At which pressure does the minimum direct gap of SbI3 (R-3) reach 2.947 eV, within 0.030 eV? Calculations with GLLB-SC in GPAW 26.7.0 answer this. All crystal structures had been relaxed with PBE+D3(BJ) before these calculations. At settings other than 0, 2, 4 and 8 GPa, no runs can be done.

With 0 GPa as the starting point, the value is 3.124 eV. Starting from an extreme setting gave a value that was too high. That leaves settings on one side only, and 2 GPa comes next, with a result of 2.928 eV. The target of 2.947 eV is met within the tolerance, and the search is complete after two runs.